Search for the biaxial strain in the (001) plane that brings the mean nearest-neighbour distance of HfNb2Pb3O9 (Cmmm) to 2.228 Å, within 0.001 Å, using PET-OMat-S calculations in UPET. Only -1, -0.5, 0, +0.5 and +1 % can be run, and nothing else is available.

Run 1, at 0 %, gives 2.218 Å. +0.5 % next, because the value is too low and stretching a crystal usually moves its atoms apart. Result: 2.223 Å. From a linear estimate the target lies at about +1.00 %. The run at +1 %, as near as is available, gives 2.228 Å. That meets the target of 2.228 Å within tolerance. No further runs needed.